Among 13 gold-doped crystals, I searched for the one whose substitution energy is 6.083 eV, with a tolerance of 0.200 eV. I calculated the substitution energy for each candidate in turn using HSE06 in the unnamed plane-wave code.

From earlier calculations, I already knew the distance to the site's neighbours of each candidate. These values are listed here:

| candidate | crystal structure | defect | mean distance to neighbours (Å) |
|---|---|---|---|
| VPt3 | I4/mmm | Au-doped, cell of 32 atoms | 2.7934 |
| TiO2 | I4_1/amd | Au-doped, cell of 30 atoms | 2.0355 |
| MoN | P6_3/mmc | Au-doped, cell of 32 atoms | 2.3470 |
| In | I4/mmm | Au-doped, cell of 32 atoms | 3.2515 |
| Pt2Ge | P-62m | Au-doped, cell of 27 atoms | 2.8604 |
| WSi2 | I4/mmm | Au-doped, cell of 27 atoms | 2.6633 |
| AlPd | CsCl type | Au-doped, cell of 32 atoms | 2.6941 |
| AlPt3 | Cu3Au type | Au-doped, cell of 32 atoms | 2.7762 |
| TaPd3 | I4/mmm | Au-doped, cell of 36 atoms | 2.7999 |
| Ca2SnO4 | Pbam | Au-doped, cell of 28 atoms | 2.1386 |
| Sb | R-3m | Au-doped, cell of 32 atoms | 2.9907 |
| ZnCdSi2As4 | I-4 | Au-doped, cell of 64 atoms | 2.5395 |
| ZnCdSi2P4 | I-4 | Au-doped, cell of 40 atoms | 2.4333 |

My choice was guided by a trend in earlier results for gold-doped crystals: those with a larger distance to the site's neighbours mostly have a lower substitution energy. I began the search with Au-doped Sb and obtained 0.697 eV. The value was too low. I therefore picked Au-doped ZnCdSi2P4, with a smaller distance to the site's neighbours of 2.4333 Å, and got 1.144 eV. Because the result was too low, I looked for a smaller distance to the site's neighbours and chose Au-doped TiO2 at 2.0355 Å. I got 12.385 eV. Using the last two results for a linear estimate, I expected the target at a distance to the site's neighbours of about 2.2585 Å. Among the remaining crystals, Au-doped MoN with 2.3470 Å was the nearest, and its result was 6.155 eV. I found that Au-doped MoN reaches 6.155 eV, which meets the target, so the search ended here after four runs.